## Matching a required band gap within a set of crystals with the rock-salt structure

Calculations with G0W0@PBEsol in VASP 6.6.1 are used to find, among 13 crystals with the rock-salt structure, one whose band gap equals 3.666 eV within 0.300 eV. One candidate is calculated at a time. All calculations start from structures previously relaxed with r2SCAN. The candidates and their known mean atomic mass are as follows.

```
candidate  mean atomic mass (u)
MgS                       28.18
YN                        51.46
BaTe                     132.47
ZrN                       52.62
KBr                       59.50
MgO                       20.15
LiI                       66.92
LiBr                      43.42
SrS                       59.84
LiCl                      21.20
LiH                        3.97
CdTe                     120.00
BaS                       84.70
```

For crystals with the rock-salt structure, earlier results indicate that mean atomic mass and band gap mostly move in opposite directions. Candidates with a higher mean atomic mass are therefore expected to have a smaller band gap.

The first calculation, for BaTe, yields 2.611 eV. Since the result is below target, CdTe is chosen for its lower mean atomic mass of 120.00 u. It gives 0.000 eV. The result for CdTe moved away from the target, contrary to the rule of thumb. The mean atomic mass therefore does not determine the outcome alone. Since the result is below target, LiI is chosen for its lower mean atomic mass of 66.92 u. It gives 5.947 eV. The straight line through the two most recent results reaches the target at a mean atomic mass of about 87.28 u. BaS, whose mean atomic mass of 84.70 u is nearest, yields 3.482 eV. The result is close enough to 3.666 eV, so this is the crystal that was looked for. The search took four runs.